The question is which share of Ba replaced by Sr gives BaO (rock salt) a volume per atom of 18.00 Å³, allowing 0.20 Å³. It is settled by PBEsol calculations in the unnamed code. Of all possible settings, only 0, 25, 50, 75 and 100 % are covered by calculations.

At 25 %, the starting point, the result is 19.81 Å³.

The result exceeds the target. To find the direction, a second run follows at 50 % and yields 18.88 Å³.

On a straight line through the previous two results the target falls at about 74 %. Running at 75 %, the nearest setting, gives 17.89 Å³.

Here the result is close enough to 18.00 Å³ to fall within the tolerance, which ends the search.